# HfSiC2 (R3m): reaching a target volume per atom by varying the biaxial strain in the (0001) plane

For HfSiC2 (R3m), the task is to find the biaxial strain in the (0001) plane at which the volume per atom comes to 12.97 Å³, give or take 0.01 Å³. The runs were done with PBEsol in ABINIT 10.8.3. Keep in mind that we can only run the calculations at -0.5, 0, +0.5 and +1 %, so the answer has to be one of those settings.

A first run at +1 % gives 13.16 Å³. The current result is too high, and stretching a crystal usually gives it more volume. Putting those two together, the next setting to try was 0 %. It gave 12.97 Å³. That is within the tolerance, so the search stops here.